## Adjustment of biaxial strain in the (001) plane to set the mean nearest-neighbour distance of CdHgSeS (Pmm2)

The mean nearest-neighbour distance of CdHgSeS (Pmm2) was to be brought to 2.594 Å, within 0.001 Å, by choice of the biaxial strain in the (001) plane. The runs used r2SCAN in VASP 6.6.1. Only the settings 0, +1.2, +2.4 and +3.6 % were available for the runs.

The search began at 0 %, which gave 2.588 Å. With the value so far too low, the search moved to the side indicated by the physics, because stretching a crystal usually moves its atoms apart. The run at +1.2 % gave 2.594 Å. The result fell within the tolerance, and no further runs were needed.